**Solution: choosing one of the crystals that contain cadmium by its effective hole mass**

The task is to pick from 9 crystals that contain cadmium one whose effective hole mass is 0.51 mₑ, to within 0.01 mₑ. I run r2SCAN+D3(BJ) calculations in VASP 6.6.1 for one candidate after another. The geometries come from a prior relaxation with PBEsol. The table below shows the minimum direct gap for every candidate, taken from earlier calculations.

```
candidate   structure  minimum direct gap (eV)
MgZnCd2S4        P3m1                    2.158
Cd5HgSe4S2       P3m1                    0.591
CdPbTe2          P3m1                    1.716
MgCd5Se4S2       P3m1                    1.353
ZnCd5Se4S2       P3m1                    1.177
MgCd2SeS2       I-4m2                    1.932
Cs2CdSnCl6     P4/mmm                    1.543
Cd6TeSe5           R3                    1.089
NaCdHBr2         Pmmm                    3.100
```

In earlier results for crystals that contain cadmium, the effective hole mass is mostly larger when the minimum direct gap is larger. This tells me which candidate to try.

I begin with Cd5HgSe4S2 and get an effective hole mass of 0.24 mₑ.

Too low. I move to a larger minimum direct gap and choose CdPbTe2 (1.716 eV), which gives 0.45 mₑ.

A linear estimate from the last two results gives a minimum direct gap of about 2.037 eV. The closest remaining candidate is MgCd2SeS2 (1.932 eV), which yields 0.45 mₑ.

The value is too low, so the next candidate is MgZnCd2S4, with a larger minimum direct gap of 2.158 eV. It yields 0.51 mₑ.

With this I have found the crystal for the target of 0.51 mₑ after four runs.